Which of these 14 crystals of two elements has a shear modulus of 139.7 GPa, give or take 4.0 GPa? One candidate at a time, PET-OMat-S calculations in UPET 0.3.1 answer that.

Here is the volume per atom for each candidate, taken from earlier calculations:

```
candidate   structure  volume per atom (Å³)
BeSe         wurtzite                17.390
ScN          P6_3/mmc                13.618
RuW              Pmma                15.012
CuRu        CsCl type                12.851
Bi3Sb              Pm                35.588
Ti3Co          P4/mmm                15.027
TaRu3      Cu3Au type                14.790
V2W3             C2/m                15.104
SiC         NiAs type                 8.485
CrPt5            Cmmm                15.069
InBi           P4/nmm                31.423
LiIn        CsCl type                19.762
Ni7Pd            C2/m                11.404
Al5Co            R-3c                14.555
```

Earlier results for crystals of two elements show that those with a larger volume per atom mostly have a lower shear modulus, which helps guide the choice. A first run on CrPt5 yields 78.5 GPa. To bring the value up, SiC is next, as its volume per atom is smaller (8.485 Å³). The result is 137.5 GPa. Close enough: this is the crystal that was wanted.